This section determines the biaxial strain in the (001) plane at which Al3InN4 (Pm) attains a mean nearest-neighbour distance of 1.9259 Å, within 0.0010 Å, using r2SCAN calculations carried out in VASP 6.6.1. Calculations are available at 0, +1, +2 and +3 % and at no other settings.

Starting at 0 % gives a value of 1.9108 Å. It is known that stretching a crystal usually moves its atoms apart. Given a value that is too low, the search turns to +1 %, where the result is 1.9196 Å. A linear estimate from the last two results puts the target near +1.7 %. The closest setting that can be used is +2 %, where the result is 1.9262 Å. With 1.9262 Å at +2 %, the target of 1.9259 Å is reached within the tolerance. The search took three runs.